Goal: find among 13 crystals of four elements one with a maximum zone-centre phonon frequency without LO shift of 626 cm⁻¹ within 30 cm⁻¹. Candidates are calculated one after another using SevenNet-l3i5+D3(BJ) in SevenNet.

Known bulk moduli from earlier calculations, listed by candidate:

| candidate | structure | bulk modulus (GPa) |
|---|---|---|
| SiGeSn2O8 | I-4m2 | 190.8 |
| RbNaTa2O6 | P4/mmm | 192.0 |
| Ba3HfTi2O9 | Amm2 | 128.1 |
| Mg7HgSe2S6 | Cm | 55.8 |
| BaLa2HfO6 | P2_1/c | 108.1 |
| Bi2PICl2 | Pmn2_1 | 22.6 |
| Al2GaB3N6 | Cm | 162.5 |
| Si4GeSnN8 | Pm | 168.3 |
| HfSn3Se6S2 | P3m1 | 33.1 |
| NaLaSn2O6 | P4/mmm | 156.9 |
| ScGaCu2O4 | C2/m | 147.0 |
| ZrTiZn2O6 | R3 | 182.4 |
| SnSb2Te2Se2 | R3m | 43.4 |

Among crystals of four elements, a higher bulk modulus mostly goes with a higher maximum zone-centre phonon frequency without LO shift. This is known from earlier results. The search uses it to pick candidates.

First: Mg7HgSe2S6. Result: 381 cm⁻¹.

Too low. So the next pick has a higher bulk modulus. BaLa2HfO6, with 108.1 GPa, gives 642 cm⁻¹.

The target was 626 cm⁻¹. This crystal meets it. No further candidates are needed.